Here the candidates are 10 crystals of space group P-6m2, and the target is an elastic constant C44 of 80.1 GPa within 3.0 GPa. We compute it with SevenNet-l3i5+D3(BJ) in SevenNet for one crystal at a time.

Previous calculations have already given the volume per atom of all candidates, summarised below.

```
candidate,volume per atom (Å³)
GaInTe2,32.5
AlGaIn2O6,11.4
GaInSe2,27.2
KCdCClO3,16.6
GaInS2,24.1
WTeSe,22.1
Sc2AlBiO6,12.9
YAlN2,13.9
YSc2AlO6,12.4
ScBe2N2Cl,10.1
```

In earlier work on crystals of space group P-6m2, crystals with a larger volume per atom mostly had a lower elastic constant C44. We rely on this trend, within crystals of space group P-6m2, to pick the next candidate. For AlGaIn2O6, the first crystal we calculate, the elastic constant C44 is 97.8 GPa. That is too high, so the next candidate has a larger volume per atom: YAlN2, with 13.9 Å³. It gives 94.1 GPa. A linear estimate from the last two points suggests a volume per atom near 23.4 Å³. The closest remaining candidate is GaInS2, at 24.1 Å³, which gives 5.7 GPa. Fitting a straight line to the last two results points to a volume per atom of about 15.5 Å³. The nearest candidate left is KCdCClO3 with 16.6 Å³, and we find 13.1 GPa. After four runs, we can close the search without a hit. The results and the guiding rule place the wanted volume per atom between 13.9 Å³ and 16.6 Å³, and no remaining candidate lies there. The nearest value we found belongs to YAlN2, with 94.1 GPa.